This memo describes a search for the pressure at which NbVSiN (R3m) has a lattice parameter c of 19.3812 Å, within 0.0020 Å. Each run is a calculation with PET-OMat-S in UPET 0.3.1. Calculations can be run only at the following settings: 0, 1.5, 3, 4.5 and 6 GPa.

The search begins at 0 GPa. The result is 19.3685 Å.

The starting setting sat at the edge of what is available, and the value it produced is too low. That leaves only settings on one side. Running 3 GPa next gives 19.3914 Å.

A linear estimate from the last two runs puts the target at about 1.7 GPa. We run the nearest available setting, 1.5 GPa, and get 19.3818 Å.

This meets the tolerance, and no further runs are needed.